Here we search for one setting. What biaxial strain in the (100) plane brings the volume per atom of Ti2AlGa (Cmmm) to 15.819 Å³? We accept any result within 0.030 Å³. The runs use UPET with PET-OMat-S. Our choice is limited to -1.5, -0.75, 0, +0.75 and +1.5 %. Any other setting is outside what we can compute.

Our starting point is 0 %. There the value is 15.976 Å³. So far the value is too high. Since stretching a crystal usually gives it more volume, the search moves to -1.5 %. That run gives 15.705 Å³. A linear estimate gives about -0.87 %. We pick -0.75 %, the closest available setting. The run gives 15.837 Å³. The result lies within the tolerance. The search is over after three runs.